Here is a search problem. For Sr (fcc), at which share of Sr replaced by Ag does the lattice parameter a come to 5.916 Å within 0.090 Å? The runs use PET-OMAD-S in UPET. For this exercise, a calculation can be done at 0, 25, 75 and 100 %, but not in between or beyond these values.

At 100 %, the first calculation gives 4.049 Å. We began at one end of the range and got a value below the target. The search can only continue in one direction now. Trying 75 % gives 4.467 Å.

Still short of the target after a step in the right direction. We try 0 %, further on, and get 5.924 Å. That is within the tolerance of the target, so no further runs are needed.

For reference, here are all the runs from this exercise, in the order they were carried out.

| share replaced (%) | a (Å) |
|---|---|
| 100 | 4.049 |
| 75 | 4.467 |
| 0 | 5.924 |